Calculations with PBEsol in SIESTA are used to find the strain along [0001] under uniaxial stress at which the density of BaAlGeH (P3m1) equals 4.774 g/cm³ to within 0.005 g/cm³. Calculations are restricted to the settings -1.6, -0.8, 0, +0.8 and +1.6 %.

Starting at +0.8 %, the result is 4.712 g/cm³.

The result so far is too low, and stretching a crystal usually lowers its density. On that basis the search continues with 0 %, which returns 4.739 g/cm³.

By a linear estimate the target lies at about -1.04 %. The nearest setting, -0.8 %, is run next and gives 4.764 g/cm³.

The last step went the right way but not far enough. The next run, at -1.6 %, gives 4.790 g/cm³.

Between -1.6 % and -0.8 % there is no further setting to try, and the target of 4.774 g/cm³ sits between their results without either being close enough. The nearest value is 4.764 g/cm³, from -0.8 %. Interpolation between the two points puts the target at about -1.11 %.